At which biaxial strain in the (0001) plane does the mean nearest-neighbour distance of AlAgPt3O8 (R3m) come to 2.005 Å, within 0.001 Å? We answer this with calculations using PBEsol in VASP. Runs are possible only at -2, -1, 0, +1 and +2 %, and the search therefore stays within this set.

We begin with a run at 0 %. It gives 1.998 Å.
The current value is too low. Since stretching a crystal usually moves its atoms apart, the search moves to +2 %, which gives 2.011 Å.
Drawing a straight line through the last two results, we expect the target at about +1.1 %. The run at +1 %, the nearest setting, yields 2.005 Å.
The value falls within the tolerance. We stop the search.

All runs from this protocol appear below, in the order we carry them out.

```
strain (%)	mean nearest-neighbour distance (Å)
0	1.998
2	2.011
1	2.005
```